Here it is shown how the strain along [1-100] under uniaxial stress can be found at which the mean nearest-neighbour distance of Co2NiPt (P3m1) equals 2.4804 Å to within 0.0005 Å. Each run is a calculation with PW91 in SIESTA. It should be kept in mind that runs are possible at -2.4, -1.6, -0.8 and 0 % and at no other settings.

The first run is made at -1.6 %, and a value of 2.4837 Å is obtained. A value that is too high has been obtained. As stretching a crystal usually moves its atoms apart, the next run is made at -2.4 %. This run yields 2.4806 Å. The required accuracy has been reached, and the search is finished with two runs.